Using VASP 6.6.1 with optB86b-vdW, we locate the number of layers at which MoS2 (R3m) reaches a minimum direct gap of 1.70 eV to within 0.01 eV. The geometries stem from an earlier relaxation at the PBE+D3(BJ) level. The available settings are limited to 1, 2, 3 and 4 layers.

A first run at 1 layer gives a value of 1.79 eV. Since the first run starts from the edge of the range and gives too high a value, the search can only move one way. The run with 3 layers follows and gives 1.62 eV. Since the results at 1 layer and 3 layers bracket the target, we calculate at 2 layers in between and obtain 1.70 eV. The result meets the target of 1.70 eV within the tolerance, so the search stops after three runs.